Candidates from 12 crystals of space group P6_3/mmc that contain germanium are calculated one by one with PET-OMat-S in UPET 0.3.1 until one has a formation energy of 0.374 eV/atom within 0.040 eV/atom. From earlier calculations, the candidates have the following mean nearest-neighbour distances.

| candidate | mean nearest-neighbour distance (Å) |
|---|---|
| SmCrGe3 | 2.61 |
| FeGe | 2.37 |
| Pt2Ge | 2.59 |
| Mn3Ge | 2.49 |
| PdGe | 2.50 |
| Ni2Ge | 2.39 |
| CrNiGe | 2.46 |
| Ga2GeC | 2.34 |
| Pd2Ge | 2.61 |
| La2Ge | 3.20 |
| NiRuGe | 2.48 |
| LaIr3SiGe | 2.63 |

Previous results for crystals of space group P6_3/mmc that contain germanium link a larger mean nearest-neighbour distance mostly to a lower formation energy, and the choice is based on this.

First, NiRuGe is calculated, giving -0.067 eV/atom.

Since the result is too low, we turn to a smaller mean nearest-neighbour distance and take Ga2GeC (2.34 Å). It gives 0.540 eV/atom.

The straight line through the last two results reaches the target near a mean nearest-neighbour distance of 2.38 Å. The nearest candidate left is FeGe (2.37 Å), with 0.370 eV/atom.

The search therefore ends here, with this crystal as the one sought.